Searching crystals that contain phosphorus for a chosen density

This search goes through 13 crystals that contain phosphorus to find one with a density of 3.1 g/cm³, within 0.1 g/cm³. The density is calculated with LDA in the unnamed plane-wave code, one candidate at a time.

As a starting point, the known mean atomic mass of every candidate is listed in the table below.

```
candidate           mean atomic mass (u)
In5As3P2 (R3m)                     86.08
LiGePO5 (Pnma)                     23.82
Nb4AsP3 (Cm)                       67.43
B4SbP3 (P-43m)                     32.24
Al4Ga2As3P2N (Cm)                  45.67
BP (wurtzite)                      20.89
Ga3InSbP3 (Pmm2)                   67.33
Al2GaP3 (P3m1)                     36.10
PdAsP (Cc)                         70.77
InP (wurtzite)                     72.90
CaMgHf2P4 (P4/mmm)                 68.16
Al6Sb3As2P (P3m1)                  59.00
Ga2In2P3F3 (R3)                    51.90
```

Among crystals that contain phosphorus, those with a higher mean atomic mass have mostly shown a higher density in earlier results. That rule guides the choice here. The first candidate is PdAsP, and its density comes out as 6.7 g/cm³. Because the result is too high, we choose BP, whose mean atomic mass of 20.89 u is lower. Its result is 3.1 g/cm³. Here we have found the crystal we wanted, after two runs.